Our aim was to locate the biaxial strain in the (001) plane at which CsYHgSe3 (Cmcm) has a volume per atom of 33.16 Å³, allowing a deviation of 0.10 Å³, and we did this through a series of PET-OMat-S calculations in UPET. Only the settings -1, 0, +1 and +2 % were available for runs, and no values between them have been computed.

Our starting point was -1 %, where the calculation gave 32.29 Å³. The value obtained so far was too low, and since stretching a crystal usually gives it more volume, the search moved to 0 %, which gave 32.86 Å³.

Since the previous step moved the right way without reaching the target, the next run was placed further on, at +2 %, giving 33.98 Å³. Drawing a straight line through the two most recent results puts the target near +0.5 %. We therefore chose +1 %, which is as close as the settings allow, and found 33.41 Å³. The settings 0 % and +1 % are neighbours, and the target of 33.16 Å³ lies between their results, yet both miss it by more than the tolerance allows. The closest result came from +1 %, at 33.41 Å³, and a linear interpolation suggests the target would be reached at about +0.5 %.